We want the density of Al3B5As8 (Pm) to come to 4.747 g/cm³, within 0.020 g/cm³, and ask which pressure achieves this. The answer comes from rev-vdW-DF2 calculations in VASP 6.6.1. The choice is restricted to 0, 2, 4 and 6 GPa, since these are the only settings at which a run can be made.

We begin at 0 GPa and obtain 4.468 g/cm³. So far the value is too low. Physics gives a clear hint here: pressure raises the density. Following that hint, we move to 2 GPa and obtain 4.622 g/cm³.

The last two points, joined by a straight line, reach the target at about 3.6 GPa. At 4 GPa, the nearest setting, the result is 4.754 g/cm³. This meets the tolerance, and no further runs are needed.

The table below lists all runs described above, in the order in which they were carried out.

| pressure (GPa) | density (g/cm³) |
|---|---|
| 0 | 4.468 |
| 2 | 4.622 |
| 4 | 4.754 |